Screening of crystals that contain fluorine by mean nearest-neighbour distance

Calculations with AM05 in ABINIT 10.8.3 were made, one candidate at a time, to find which of 13 crystals that contain fluorine had a mean nearest-neighbour distance of 1.7976 Å within 0.0300 Å. Known values of the mean atomic mass for the candidates were as follows:

```
candidate         structure  mean atomic mass (u)
GaF3              ReO3 type                 31.68
ScF3              ReO3 type                 25.49
BaNaF3     cubic perovskite                 43.46
RbHgF3     cubic perovskite                 68.61
BaLiF3     cubic perovskite                 40.25
AlF3              ReO3 type                 20.99
CdF2               fluorite                 50.14
SnF2               fluorite                 52.24
PbF2               fluorite                 81.73
Al2GaF9               P-3m1                 24.56
KBaF3      cubic perovskite                 46.68
BaAgF3     cubic perovskite                 60.44
AgF               rock salt                 63.43
```

For crystals that contain fluorine, a higher mean atomic mass had mostly gone with a larger mean nearest-neighbour distance in earlier results, and this was used to decide which candidate to try.

For ScF3, the first candidate, the mean nearest-neighbour distance came out as 2.0188 Å. This was too high, so a crystal with a lower mean atomic mass came next: AlF3, whose mean atomic mass was 20.99 u. It gave 1.8053 Å. This was the crystal that was sought, and the search stopped after two runs.